At what strain along [001] under uniaxial stress does CaSe (rock salt) get a mean nearest-neighbour distance of 2.9788 Å, within 0.0009 Å? Calculations with PBE in CP2K 2026.2 answer that. As for the grid, it covers 0, +1, +2 and +3 % and nothing in between, since no other settings could be run.

I began at 0 % and got 2.9859 Å.

With the first run at the end of the range already too high, the search could only move one way. Running +2 % gave 2.9770 Å.

The target lies between the results at 0 % and +2 %, so the next run is at +1 %, in between. It gives 2.9814 Å.

In the end no available setting works. The target, 2.9788 Å, lies between the results of the neighbouring settings +1 % and +2 %, and both fall outside the tolerance. +2 % is closest, at 2.9770 Å, and a straight-line estimate between the two puts the target near +1.6 %.